### Identifying a crystal with a prescribed effective electron mass among crystals that contain magnesium

The goal was to identify which of 12 crystals that contain magnesium has an effective electron mass of 0.52 mₑ to within 0.01 mₑ. For this purpose, the effective electron mass was calculated with PBEsol in VASP, one candidate after another. For each candidate, the minimum direct gap obtained in earlier calculations is given in the table below.

```
candidate     structure  minimum direct gap (eV)
Ca2MgCdI2N2        Cmm2                    0.636
CaMg2N2           P-3m1                    2.129
MgZnSnO3           P3m1                    1.077
MgZnGa2In2O8         Pm                    1.622
Mg2AlGa3O8         R-3m                    3.482
RbNaMg2F6        P4/mmm                    6.887
Mg2HgSeS2          Imm2                    1.331
Mg5Hg2O7           R-3m                    1.054
MgSiO3              R3c                    5.488
Mg2PbS3           P-3m1                    1.801
Mg3Cd5SeS7         P3m1                    1.109
LaMg2Te3F         P-6m2                    1.394
```

For crystals that contain magnesium, a larger minimum direct gap has mostly been found alongside a larger effective electron mass in earlier results, which informed the order in which candidates were examined. The first candidate, Mg2AlGa3O8, gives an effective electron mass of 0.30 mₑ. This is below the target, so we turned to a crystal with a larger minimum direct gap, namely RbNaMg2F6 (6.887 eV), which gives 0.52 mₑ. This candidate is accordingly the crystal in question, which brought the search to an end.